# Which biaxial strain in its plane brings MoTe2 (single layer) to the wanted band gap?

We look for the biaxial strain in its plane at which the band gap of MoTe2 (single layer) reaches 0.98 eV, within 0.01 eV, and answer this with PBE calculations in Quantum ESPRESSO 7.5. At present the workflow accepts just the settings -1, -0.5, 0, +0.5 and +1 %.

At 0 %, the first calculation yields 1.06 eV.

This is too high, and one run does not show which way to go, so we make a second run at −0.5 %. It gives 1.10 eV.

The last two runs define a straight line that meets the target at roughly +1.00 %. We take +1 %, the nearest available setting, and obtain 0.98 eV.

The result matches 0.98 eV within the tolerance, and the search stops after three runs.

For reference, the table below gives each run described so far, in the order of execution.

| strain (%) | band gap (eV) |
|---|---|
| 0 | 1.06 |
| −0.5 | 1.10 |
| 1 | 0.98 |